We want to find, among 9 crystals that contain zinc, one with a formation energy of -0.7850 eV/atom, give or take 0.0700 eV/atom. I calculate the formation energy with PBEsol in VASP for one candidate after the other. From earlier calculations, the mean nearest-neighbour distance of each candidate is already known. Here they are:

\begin{tabular}{lrr}
\hline
candidate & structure & mean nearest-neighbour distance (Å) \\
\hline
TaZn2AlO6 & Fm-3m & 2.0134 \\
MgZn2SnO4 & Cm & 1.9977 \\
GdZn2 & cubic Laves & 2.8542 \\
ZnSiO3 & Cm & 1.7423 \\
Ce2ZnCu3 & Cm & 2.6417 \\
ZnCdSiTe4 & Ama2 & 2.5816 \\
Mg3Zn3Cd2S8 & Cmm2 & 2.3906 \\
Ca2ZnTe3 & P6\_322 & 3.0556 \\
ZnAl2Te4 & P-42m & 2.6408 \\
\hline
\end{tabular}

The choice was guided by earlier results for crystals that contain zinc, where those with a larger mean nearest-neighbour distance mostly had a higher formation energy. The first calculation, for MgZn2SnO4, gave -1.6029 eV/atom. That is too low, so the next candidate has a larger mean nearest-neighbour distance: ZnCdSiTe4, with 2.5816 Å. It gave -0.2063 eV/atom. Drawing a straight line through the last two results, the target should lie near a mean nearest-neighbour distance of 2.3397 Å. The closest remaining candidate is Mg3Zn3Cd2S8 (2.3906 Å), which gave -0.9793 eV/atom. The short version is that the search found nothing. Its guiding rule and the values we have so far point to a mean nearest-neighbour distance between 2.3906 Å and 2.5816 Å for the crystal we are after. Among the candidates still untried, none has a value in that interval. Of everything we computed, Mg3Zn3Cd2S8 was nearest, at -0.9793 eV/atom.